Target density within crystals that contain silicon

Candidates are calculated one after another until one has a density of 2.76 g/cm³, within 0.20 g/cm³. The pool holds 10 crystals that contain silicon. The method is MACE-MPA-0 in MACE.

For each candidate, the mean atomic mass is known in advance:

| candidate | structure | mean atomic mass (u) |
|---|---|---|
| WSi2 | P6_222 | 80 |
| SrCaSi | Pnma | 52 |
| NbMnSi | P-62m | 59 |
| ZrTiSi2Ge2 | F222 | 57 |
| Si12SnC3 | P3m1 | 31 |
| PdSi2 | Pnnm | 54 |
| CoNiSi | P6_3/mmc | 49 |
| Si2GeN4 | Imma | 26 |
| Co6PdPtSi8 | R3 | 55 |
| Si7Ge | Amm2 | 34 |

For crystals that contain silicon, the mean atomic mass and the density tend to rise together. A higher mean atomic mass usually means a higher density. The search uses this pattern.

Candidate one is ZrTiSi2Ge2. The calculated value is 5.85 g/cm³.

This is above the target. The next candidate should have a lower mean atomic mass. The choice is Si7Ge (34 u), which gives 2.69 g/cm³.

This crystal is the one that was looked for.